For K2Se (antifluorite), we look for the biaxial strain in the (001) plane at which the minimum direct gap comes to 3.066 eV within 0.010 eV. All runs use HSE06@PBE and are done in GPAW 26.7.0. The crystal structures were relaxed beforehand with r2SCAN. Runs can be done at 0, +1.2, +2.4 and +3.6 %, but not at any setting in between or beyond.

The search begins at +3.6 %, with a result of 2.878 eV. Starting at one end of the range gave a value below what we want. From here the search can only go one way, so we try +1.2 %. The result is 3.006 eV. A linear estimate from the last two runs points to about +0.1 %. We use 0 %, the nearest setting we can run, and obtain 3.070 eV. This lies within the tolerance, and we stop here after three runs.

For reference, here are all the runs in the order they were carried out.

```
strain (%)  minimum direct gap (eV)
3.6                           2.878
1.2                           3.006
0                             3.070
```